# Determination of the strain along [001] under uniaxial stress at which SrSi6N8 (Imm2) attains a given volume per atom

At what strain along [001] under uniaxial stress does the volume per atom of SrSi6N8 (Imm2) come to 11.741 Å³? A result within 0.020 Å³ is accepted, and each run is made with r2SCAN in VASP. It is assumed that runs are possible at -4.5, -3, -1.5 and 0 % and at no other settings.

The first run, at −4.5 %, gives 11.406 Å³. It is known that stretching a crystal usually gives it more volume. With the current value too low, the setting is therefore moved to −3 %, and 11.511 Å³ is obtained. A straight line through the last two runs reaches the target at about +0.3 %. The nearest available setting is 0 %, which gives 11.733 Å³. The target of 11.741 Å³ is thus met within the tolerance, and the search is complete after three runs.